This section looks for a maximum zone-centre phonon frequency without LO shift of 737.2 cm⁻¹, within 20.0 cm⁻¹, among 15 crystals that contain hafnium. We compute the maximum zone-centre phonon frequency without LO shift of each candidate separately, with MACE-MPA-0 in MACE 0.3.16.

Earlier calculations give the mean nearest-neighbour distance of each candidate. The table lists these values.

| candidate | mean nearest-neighbour distance (Å) |
|---|---|
| Hf3NbO8 (Amm2) | 2.039 |
| Ba2Hf2SO5 (Pmmm) | 2.290 |
| ZrHf2SnO8 (R3m) | 2.202 |
| ZrHf2TaN4 (P3m1) | 2.244 |
| Hf2Au (I4/mmm) | 2.964 |
| La2HfSe2N2 (P-6m2) | 2.527 |
| Ca3Sc2HfO9 (P-3m1) | 2.159 |
| Hf5TiC2N4 (P-3m1) | 2.250 |
| HfWO4 (Pc) | 2.099 |
| Hf2Ti5NbSi8 (Pmm2) | 2.611 |
| Sr2HfTiO6 (C2/m) | 2.110 |
| HfAlN (P31m) | 2.106 |
| ZrHf5N6 (C2/m) | 2.246 |
| HfSnO4 (I4_1md) | 2.093 |
| Sr2HfPbO6 (I4/m) | 2.196 |

The choice follows a trend seen in earlier results for crystals that contain hafnium. Those with a larger mean nearest-neighbour distance mostly have a lower maximum zone-centre phonon frequency without LO shift.

We start with Hf2Au. The calculated maximum zone-centre phonon frequency without LO shift is 157.3 cm⁻¹. The result is too low. We turn to a smaller mean nearest-neighbour distance and choose Sr2HfPbO6 (2.196 Å). It yields 723.8 cm⁻¹. This is the crystal that was sought.